Finding the biaxial strain in the (0001) plane that gives Sn2SeS3 (P3m1) the wanted volume per atom

This entry searches for the biaxial strain in the (0001) plane at which the volume per atom of Sn2SeS3 (P3m1) is 23.613 Å³, allowing 0.030 Å³. PBE+D3(BJ) calculations in Quantum ESPRESSO 7.5 supply the values. The calculations can be set up at -1, -0.5, 0, +0.5 and +1 %, and at no other settings.

Starting at 0 %, the calculation gives 23.346 Å³. The value so far is too low. Since stretching a crystal usually gives it more volume, the next run moves to +0.5 %, which gives 23.489 Å³.

The straight line through the two latest points crosses the target at roughly +0.93 %. At +1 %, the nearest setting, the value is 23.621 Å³. The result is within the tolerance, so no further runs are needed. The search took three runs in total.

The runs described so far are listed below in the order in which they were done.

```json
[
  {"strain (%)": 0, "volume per atom (Å³)": 23.346},
  {"strain (%)": 0.5, "volume per atom (Å³)": 23.489},
  {"strain (%)": 1, "volume per atom (Å³)": 23.621}
]
```